### Dependence of the mean nearest-neighbour distance of Na4TeO5 (P-1) on biaxial strain in the (100) plane

The question addressed is at which biaxial strain in the (100) plane the mean nearest-neighbour distance of Na4TeO5 (P-1) comes to 2.103 Å, within 0.001 Å. It is answered with PBE calculations in VASP. Runs are restricted to -3.6, -2.4, -1.2 and 0 %.

The first run, at -1.2 %, gives 2.109 Å. The value obtained so far is too high. Since stretching a crystal usually moves its atoms apart, -3.6 % was run next, and 2.095 Å was obtained.

A linear estimate from the last two runs places the target at about -2.2 %. The run is made at -2.4 %, the nearest available setting, and gives 2.103 Å. The tolerance is met, and the search is concluded after three runs.